**Finding a set change in volume per atom among point defects in crystals that contain sulfur**

Task: among 11 point defects in crystals that contain sulfur, find one with a change in volume per atom of -1.471 %, within 0.100 %. Method: PET-OMat-S+D3(BJ). Program: UPET. One candidate per run. Table: distance to the site's neighbours for each candidate, from earlier calculations.

| candidate | crystal structure | defect | mean distance to neighbours (Å) |
|---|---|---|---|
| Hg3TeS2 | P3m1 | Zn-doped, cell of 24 atoms | 2.471 |
| CdHgSeS | R3m | Au-doped, cell of 28 atoms | 2.538 |
| Ga3InSeS3 | P3m1 | As-doped, cell of 32 atoms | 2.413 |
| MoSeS | P3m1 | Sb-doped, cell of 36 atoms | 2.738 |
| Ga2In6Se5S3 | Pm | 10% Br | 2.745 |
| WSeS | P-6m2 | Sb-doped, cell of 24 atoms | 2.736 |
| ZrSnSe2S2 | Pm | I-doped, cell of 24 atoms | 3.013 |
| InBi3Se3S3 | Cm | I-doped, cell of 30 atoms | 3.259 |
| WMoTeS3 | P3m1 | As-doped, cell of 24 atoms | 2.560 |
| W4Se3S5 | P3m1 | Cl-doped, cell of 36 atoms | 2.522 |
| Sn2Se3S | P-3m1 | 16.7% Cl | 2.854 |

Guide for the search: in earlier results for point defects in crystals that contain sulfur, the change in volume per atom is mostly larger where the distance to the site's neighbours is larger. Run 1 is for Sb-doped MoSeS. It gives 1.899 %. Too high. So the next candidate has a smaller distance to the site's neighbours. This is Zn-doped Hg3TeS2, at 2.471 Å. Result: -2.235 %. A straight line through the last two results puts the target at a distance to the site's neighbours of about 2.520 Å. Of the candidates left, Cl-doped W4Se3S5 comes nearest with 2.522 Å, and it gives 0.284 %. Search ended. Based on the results so far and the search rule, the wanted crystal should have a distance to the site's neighbours between 2.471 Å and 2.522 Å. No untried candidate lies in this range. The closest result was that of Zn-doped Hg3TeS2, with -2.235 %.